WC calculations with FLEUR MaX-R8.1 locate the strain along [110] under uniaxial stress giving Mg3ZnO4 (Pm-3m) a minimum direct gap of 3.115 eV (tolerance 0.003 eV). The calculations use structures previously relaxed with PBE. The accessible settings are restricted to -0.5, 0, +0.5 and +1 %.

Starting at +1 % gives 3.013 eV.
An end setting was tried first, and its result fell below the target. Settings on one side are left, so 0 % is run next, yielding 3.106 eV.
The last step did not go far enough. The next run, at −0.5 %, gives 3.114 eV.
With this result within tolerance, the search for 3.115 eV ends.